### Tuning the mean nearest-neighbour distance of ZrSnSe2S2 (Cm) by biaxial strain in the (100) plane

This search concerned the biaxial strain in the (100) plane needed for ZrSnSe2S2 (Cm) to reach a mean nearest-neighbour distance of 2.592 Å, within 0.002 Å. The mean nearest-neighbour distance was calculated with r2SCAN+D3(BJ), using VASP. Runs were possible at -2.4, -1.2, 0, +1.2 and +2.4 % and at no intermediate or further settings.

The search began at 0 %, which gave 2.601 Å. At this stage the result was too high. It is known that stretching a crystal usually moves its atoms apart, so the search moved to -1.2 %. There the value was 2.591 Å.

This met the target within the tolerance, which concluded the search. According to an interpolation between the runs, exactly 2.592 Å corresponded to about -1.08 %.